Here we search for the pressure that gives Ag (fcc) a lattice parameter a of 4.018 Å, with a tolerance of 0.004 Å, by running PBEsol calculations in VASP 6.6.1. Runs are available at 0, 3, 6 and 9 GPa and at no other settings.

Our starting point is 0 GPa, which gives 4.051 Å. The value so far is too high. We know that pressure usually shortens the lattice parameters, so the next setting to try is 6 GPa. It gives 3.991 Å. Drawing a straight line through the last two results, we expect the target near 3.3 GPa. We run at 3 GPa, the closest setting we can use, and get 4.019 Å. This is within the tolerance of the target, so the search ends here after three runs.